Calculations with PBE in VASP were used to determine at which strain along [001] under uniaxial stress the mean nearest-neighbour distance of ZrHf2Ti3H6 (Pm) came to 1.914 Å, within 0.001 Å. Only the settings -1.2, 0, +1.2 and +2.4 % were available for the runs.

A first run was made at 0 % and gave 1.918 Å.

At this stage the result was too high. It is known that stretching a crystal usually moves its atoms apart, so the search moved to -1.2 %. There the value was 1.914 Å.

This was within the tolerance, and the search ended there.